The aim is to identify, among 16 crystals of space group P-62m, one with a maximum atomic spin moment of 1.7 μB (within 0.1 μB), calculating candidates one after another with r2SCAN in VASP. Structural relaxation had been carried out separately with PBEsol, prior to the calculations reported here.

For reference, the table below lists the density of states near the Fermi level of all candidates, taken from earlier calculations.

```
candidate,DOS within 0.2 eV of the Fermi level (states/eV per atom)
Co5Cu,0.627
MnNiP,0.608
CoRhAs,0.599
CeCdPd,1.318
Ti3Co3SiGe2,0.637
CeHgPd,1.302
MnPdGe,0.288
MnCuP,0.483
CrNiAs,0.255
Hf3Co3SiGe2,0.507
MnAuP,0.581
Nb3Co3SiGe2,0.639
PdRuSi,0.561
ScV3As5,0.643
MnRhGe,0.302
FeRhGe,0.553
```

Among crystals of space group P-62m, a higher density of states near the Fermi level has mostly gone with a smaller maximum atomic spin moment in earlier results, and the choice of candidates follows this trend.

The first candidate is CrNiAs, with a calculated maximum atomic spin moment of 3.3 μB.

The value lies above the target. The search therefore moves to MnNiP, whose density of states near the Fermi level of 0.608 states/eV per atom is higher, and obtains 3.0 μB.

Too high. A crystal with a higher density of states near the Fermi level is chosen, ScV3As5 (0.643 states/eV per atom), and gives 1.5 μB.

Since the value falls short, a candidate with a lower density of states near the Fermi level comes next. That is Co5Cu (0.627 states/eV per atom), which gives 1.8 μB.

Hence this crystal is the one being looked for, and no further candidates need to be examined.